I looked for the pressure at which the lattice parameter a of Ti2SnPbO6 (P4/mmm) reaches 3.8722 Å, within 0.0020 Å, by calculating it with PBEsol in the unnamed code. Only 0, 1.5, 3, 4.5 and 6 GPa can be used as settings.

A first run at 0 GPa results in 3.9095 Å. At this point the result was too high. It is known that pressure usually shortens the lattice parameters, so the next run used 1.5 GPa and gave 3.8994 Å. A straight line through the last two runs reaches the target at about 5.5 GPa. The nearest available setting is 6 GPa, which gives 3.8712 Å. That is close enough to the target of 3.8722 Å, and no further runs were needed.